At which biaxial strain in the (001) plane does the volume per atom of OsMo3 (Pm-3n) come to 15.701 Å³, to within 0.050 Å³? This question is addressed through PET-OMat-S calculations carried out in UPET. The available settings are limited to -2.4, -1.2, 0, +1.2 and +2.4 %, and calculations at intermediate values are not possible.

The initial run was made at 0 % and produced 15.499 Å³. It is established that stretching a crystal usually gives it more volume. Given that the value so far is too low, the next setting to examine is +2.4 %, and its result is 15.986 Å³. A straight line through the last two runs reaches the target at about +1.0 %. The nearest available setting is +1.2 %, which gave 15.720 Å³. The search is therefore complete, having required three runs in total.